TlBiS2 (R-3m): reaching a set elastic constant C12 by adjusting pressure

I am looking for the pressure at which the elastic constant C12 of TlBiS2 (R-3m) comes to 43.0 GPa (within 0.8 GPa), using PBEsol in VASP. I have set up calculations at 0, 2, 4 and 6 GPa only. Settings between these values are not possible.

My first calculation was at 0 GPa. The result is 26.4 GPa.

First run: extreme setting, value too low. Remaining settings lie on one side. Run at 2 GPa gives 31.9 GPa.

The linear estimate from the last two runs is about 6.0 GPa. At 6 GPa, the nearest setting I can use, the result is 42.5 GPa.

This result lies within the tolerance, and I ended the search at this point.

The following table gathers the runs discussed above, listed in the sequence in which I performed them.

\begin{tabular}{lr}
\hline
pressure (GPa) & C12 (GPa) \\
\hline
0 & 26.4 \\
2 & 31.9 \\
6 & 42.5 \\
\hline
\end{tabular}